### Dependence of the density of states near the Fermi level of Co3Ni3Pt2 (Pm) on the strain along [010] under uniaxial stress

The aim is to find the strain along [010] under uniaxial stress at which the density of states near the Fermi level of Co3Ni3Pt2 (Pm) reaches 1.153 states/eV per atom, within 0.007 states/eV per atom. Calculations with PBEsol in VASP are used to answer this. Calculations are available only at the settings 0, +1.5, +3 and +4.5 %.

A first calculation at 0 % gives a value of 1.137 states/eV per atom. The result of the first run, made at an end of the range, is too low. Only settings on one side are left, and +1.5 % comes next, giving 1.171 states/eV per atom. The search ends without a suitable setting. The target of 1.153 states/eV per atom falls between the results for the neighbouring settings 0 % and +1.5 %, yet both lie outside the tolerance. The nearest result is that of 0 %, at 1.137 states/eV per atom, and linear interpolation places the target at about +0.7 %.